### Looking through crystals that contain selenium for the right maximum zone-centre phonon frequency without LO shift

Which of these 12 crystals that contain selenium has a maximum zone-centre phonon frequency without LO shift of 604.0 cm⁻¹, within 20.0 cm⁻¹? I calculated the maximum zone-centre phonon frequency without LO shift one candidate at a time with MACE-MPA-0 in MACE.

The candidates, with their mean atomic mass, which is known already:

| candidate | mean atomic mass (u) |
|---|---|
| La2Ti2SeO5 (P4/mmm) | 53 |
| Mg3Te2Se (P3m1) | 68 |
| NaLaTi2Se6 (Amm2) | 73 |
| Mn5CdSe6 (C2/m) | 72 |
| SiSnSe4 (I-4) | 77 |
| HfMoTe2Se2 (P2/m) | 115 |
| Zn4Te2SeS (P3m1) | 78 |
| WSeO6 (P4mm) | 45 |
| MgPbSeC (R3m) | 81 |
| Hg2Pb3Se5 (C2/m) | 142 |
| EuTlSeS (R3m) | 117 |
| MnGe3Se2S2 (Imm2) | 62 |

Guide for the choice: in earlier results for crystals that contain selenium, those with a higher mean atomic mass mostly have a lower maximum zone-centre phonon frequency without LO shift.

First candidate: Mg3Te2Se. Its maximum zone-centre phonon frequency without LO shift comes out at 280.0 cm⁻¹.

The result is below the target, so the next candidate should have a lower mean atomic mass. WSeO6 has 45 u and comes out at 905.3 cm⁻¹.

A straight line through the last two results puts the target at a mean atomic mass of about 56 u. Among the remaining candidates, La2Ti2SeO5 comes nearest, at 53 u. It gives 601.9 cm⁻¹.

So this crystal is the one, and no further candidates need checking.